For SrAlGaSe4 (P4/nbm), the thickness of a film with (101) faces is varied until the calculated ionisation energy equals 5.57 eV within 0.01 eV. All runs use PBEsol+D3 in SIESTA 5.4.2. The geometries were taken from an earlier relaxation with HSE06. Only the following settings can be evaluated: 4.8, 7.2, 9.6 and 12 Å.

The search begins at 12 Å, which gives 5.61 eV.

With the first run at the limit of the range giving too high a value, the remaining settings all lie on one side of it. Of these, 9.6 Å is taken next. The result is 5.57 eV.

This is within the tolerance of the target, and the search ends.